This memo records a search for the biaxial strain in the (001) plane at which Ga2In2Bi3Sb (Pm) reaches a volume per atom of 26.85 Å³, give or take 0.03 Å³. All runs use PBEsol in VASP 6.6.1. Runs are available only at -3.6, -2.4, -1.2 and 0 %.

Starting point: 0 %, with a result of 27.00 Å³. It is known that stretching a crystal usually gives it more volume. The value I have is too high, so I stepped to -2.4 % on the appropriate side and obtained 26.60 Å³.

From the last two runs, a linear estimate points to about -0.9 %, so I chose -1.2 % as the nearest available setting. It gives 26.86 Å³. The result is within tolerance of the target, so no further runs are needed. Total: three runs.